# Locating the biaxial strain in the (001) plane at which HfTiO4 (I-4m2) attains a given band gap

We sought the biaxial strain in the (001) plane at which the band gap of HfTiO4 (I-4m2) reaches 2.16 eV to within 0.02 eV, using PBEsol calculations in CP2K. Runs are available at -2.4, -1.2, 0, +1.2 and +2.4 % and at no other settings.

At -1.2 %, the initial run gave a value of 2.40 eV. With the value too high and only one run available, the direction was uncertain, so a second calculation was carried out at -2.4 %. It gave 2.53 eV. The last two results, joined by a straight line, point to about +1.0 %. A calculation at the nearest available setting, +1.2 %, gave 2.17 eV. With this value inside the tolerance, the search was concluded.